A search through crystals that contain aluminium for a specific minimum optical phonon frequency

The question is which of 10 crystals that contain aluminium has a minimum optical phonon frequency of 71 cm⁻¹, within 3 cm⁻¹. The minimum optical phonon frequency is calculated with PBE in VASP, one candidate at a time. The bulk modulus of every candidate is available from previous calculations, listed below.

```
candidate           bulk modulus (GPa)
Al2InP2N (P3m1)                   85.3
AlInS3 (R-3)                      81.3
AlGaIn2Sb4 (P-42m)                41.5
AlGa2InO6 (R3)                   185.1
GaAlSb2 (R3m)                     47.1
Al4SbAs3 (P-43m)                  61.7
MnAlNiPd (P4mm)                  145.5
Al3P2N (I-4m2)                   103.9
Al2Ga3InP6 (Pm)                   75.4
Al4Sb3As (Amm2)                   52.6
```

Earlier results for crystals that contain aluminium show that those with a higher bulk modulus mostly have a higher minimum optical phonon frequency. That is a useful guide when choosing the next candidate.

I started with GaAlSb2, which gives 45 cm⁻¹.

Too low. A higher bulk modulus should help, so AlInS3 is next, with a bulk modulus of 81.3 GPa, and it gives 70 cm⁻¹.

So this crystal is the one, found after two runs.